Target: band gap of GaAs (zinc blende) equal to 0.67 eV ± 0.01 eV, varying the biaxial strain in the (001) plane. Method: GLLB-SC, run in GPAW. Structures: relaxed with PBE prior to these calculations. The set of permitted settings is restricted to -2.4, -1.6, -0.8 and 0 %.

At 0 % the calculation yields 0.57 eV. With -0.8 %, the next run gives 0.62 eV. This setting was chosen because the first run, made at the outermost available setting, gave a value below the target, which leaves settings on one side only. A straight line through the two most recent runs puts the target at roughly -1.60 %. The next run uses -1.6 %, the closest possible setting, and yields 0.67 eV. With this result the target of 0.67 eV is reached within the tolerance, and the search stops.